This search looks for the biaxial strain in the (10-10) plane at which ZnGeN2 (R-3m) has a band gap of 1.804 eV, within 0.020 eV. Each run uses HSE06@PBE in GPAW 26.7.0. Geometries were taken from a PBEsol relaxation done beforehand. Runs are available only at 0, +0.5, +1 and +1.5 %.

The first setting is +1.5 %. It gives 1.538 eV. The starting setting was the most extreme one available. Its value fell short of the target. Settings on the far side do not exist, so the search moved the other way. With +0.5 %, the value is 1.768 eV.

The value moved toward the target but fell short. So the next run goes further, to 0 %. It gives 1.848 eV. The settings 0 % and +0.5 % are neighbours. The target of 1.804 eV lies between their results. Neither result is within the tolerance. The closer one is +0.5 %, with 1.768 eV. A straight line between the two results reaches the target at about +0.28 %.